At which share of S replaced by Se does the volume per atom of Cu2AuAsS4 (P-42m) reach 23.695 Å³, within 0.200 Å³? Calculations with PET-OMat-S in UPET 0.3.1 answer this question. Calculations can only be run at 0, 25, 50, 75 and 100 %.

The first run, at 25 %, gives 20.848 Å³. The result falls short of the target. To find which way to move, a second run is made at 50 %, with 21.756 Å³. Since the last step did not go far enough, 75 % is tried next, giving 22.671 Å³. The last step went the right way but not far enough, so the next run is at 100 %, further on. It gives 23.590 Å³. The target of 23.695 Å³ is met within the tolerance, and no further runs are needed.

In the table that follows, each run is given in the order in which it was performed.

| share replaced (%) | volume per atom (Å³) |
|---|---|
| 25 | 20.848 |
| 50 | 21.756 |
| 75 | 22.671 |
| 100 | 23.590 |